**A crystal with a chosen minimum optical phonon frequency from among crystals that contain aluminium**

We seek, among 8 crystals that contain aluminium, a crystal with a minimum optical phonon frequency of 54.98 cm⁻¹ to within 10.00 cm⁻¹. Each candidate is calculated in turn with PBEsol+D3(BJ), using VASP.

As a starting point, the following table lists the volume per atom for each candidate, as known from earlier calculations.

```json
[
  {"candidate": "Al2O3", "structure": "R-3c", "volume per atom (Å³)": 8.44},
  {"candidate": "AlP", "structure": "wurtzite", "volume per atom (Å³)": 19.99},
  {"candidate": "LiAlSi", "structure": "half-Heusler", "volume per atom (Å³)": 16.52},
  {"candidate": "Al4As3P", "structure": "Amm2", "volume per atom (Å³)": 21.71},
  {"candidate": "Al4SbAs3", "structure": "P-43m", "volume per atom (Å³)": 23.77},
  {"candidate": "NaAlH4", "structure": "I4_1/a", "volume per atom (Å³)": 10.27},
  {"candidate": "AlBP2", "structure": "P-4m2", "volume per atom (Å³)": 15.35},
  {"candidate": "AlGa2As3", "structure": "P3m1", "volume per atom (Å³)": 22.12}
]
```

Earlier results for crystals that contain aluminium show that those with a larger volume per atom mostly have a lower minimum optical phonon frequency. This guides the choice among the candidates.

The search starts with AlP, and the result is 94.38 cm⁻¹.

This is too high, so a crystal with a larger volume per atom comes next: Al4As3P, whose volume per atom is 21.71 Å³. It gives 67.29 cm⁻¹.

Joining the last two results by a straight line suggests a volume per atom of about 22.49 Å³ for the target. Among the crystals not yet calculated, AlGa2As3, with 22.12 Å³, lies nearest, and its result is 55.35 cm⁻¹.

That agrees with 54.98 cm⁻¹ within the tolerance, so this crystal is the one we were looking for.